### Search over strain along [111] under uniaxial stress for a target transverse strain of C (diamond)

Runs with non-SCC DFTB in DFTB+ 25.1 were carried out on C (diamond) to find the strain along [111] under uniaxial stress that gives a transverse strain of 0.170 %, within 0.010 %. The runs are limited to -2.4, -1.2, +1.2 and +2.4 %, and no other settings can be calculated.

A first run was made at +1.2 %, giving −0.065 %.

The result so far is too low. Given that a crystal that is stretched in one direction usually shrinks across it, the appropriate next setting is −1.2 %, and the value obtained with it is 0.077 %.

A straight line through the last two runs reaches the target at about −2.8 %. The nearest available setting, −2.4 %, was run next and gave 0.166 %.

As the target is reached within the tolerance, the search is stopped. Three runs were made in all.

A summary of all runs is given below, arranged in the order of their execution.

```
strain (%)	transverse strain (%)
1.2	-0.065
-1.2	0.077
-2.4	0.166
```